### Worked example: searching films with (110) faces for a given electron affinity

Among 10 films with (110) faces, we search for one with an electron affinity of 3.4 eV within 0.1 eV, calculating each candidate separately with HSE06 in VASP 6.6.1. All geometries come from an earlier relaxation with PBE. Earlier calculations give the following values of band gap for the candidates.

```
candidate     crystal structure                    film  band gap (eV)
PbSe(110)             rock salt                  17.6 Å           1.35
TiSnS4(110)                Imma                   5.1 Å           1.79
Li2S(110)          antifluorite                   4.0 Å           4.35
BeS(110)            zinc blende                  15.5 Å           3.77
CsI(110)              CsCl type                  13.2 Å           4.28
K6BrCl5(110)               P2/m                  11.8 Å           4.50
HgTe(110)           zinc blende                   4.7 Å           1.92
ZnGeP2(110)               I-42d                   9.7 Å           1.41
YScInN3(110)                  –  10 Å, Y at the surface           1.61
CdTe(110)           zinc blende                  11.7 Å           2.01
```

To guide the choice, we use a trend from earlier results for films with (110) faces: those with a larger band gap mostly have a smaller electron affinity.

The first candidate is CdTe(110), whose electron affinity comes out as 3.8 eV. To bring the result down, the search picks a crystal with a larger band gap: CsI(110) (4.28 eV). It gives 1.4 eV. To bring the value up, the next candidate has a smaller band gap: BeS(110) (3.77 eV). It returns 3.4 eV. That result matches the target of 3.4 eV, and the search stops after three runs.